The aim is to identify, among 9 crystals that contain magnesium, a crystal with an effective hole mass within 0.1 mₑ of 1.1 mₑ. The effective hole mass is obtained with PBE in CP2K for a single candidate at a time. These calculations start from structures that had been relaxed with PBEsol. The minimum direct gap of each candidate, known from earlier calculations, is listed in the table below.

\begin{tabular}{lr}
\hline
candidate & minimum direct gap (eV) \\
\hline
Mg5ZnO6 (C2/m) & 3.8 \\
Mg2Zn3S5 (R3m) & 2.3 \\
MgSc2S4 (spinel) & 1.5 \\
Mg2SnS3 (Immm) & 1.2 \\
MgZn4O5 (P3m1) & 1.0 \\
Mg4CdS5 (I-4m2) & 2.7 \\
MgSc2Se4 (spinel) & 1.0 \\
Mg2TiGeO6 (R3) & 3.3 \\
MgSnPbS3 (I4mm) & 0.6 \\
\hline
\end{tabular}

The selection is guided by a trend found earlier for crystals that contain magnesium: those with a larger minimum direct gap tend to have a larger effective hole mass.

1. The first candidate is MgSnPbS3, for which the effective hole mass comes out as 0.2 mₑ.
2. This is too low, so a crystal with a larger minimum direct gap is taken next: Mg4CdS5, whose minimum direct gap is 2.7 eV. It gives 0.8 mₑ.
3. A straight line through the preceding two results points to a minimum direct gap of about 3.8 eV. The candidate nearest this value is Mg5ZnO6 (3.8 eV), for which 1.7 mₑ is obtained.
4. On a linear estimate from the two most recent results, the target corresponds to a minimum direct gap near 3.1 eV. The closest remaining candidate is Mg2TiGeO6, at 3.3 eV. Its result is 1.6 mₑ.

The search ends without a match. From the results so far and the rule that guided the search, the wanted crystal should have a minimum direct gap between 2.7 eV and 3.3 eV. None of the untried candidates falls in that range. The closest result was that of Mg4CdS5, at 0.8 mₑ.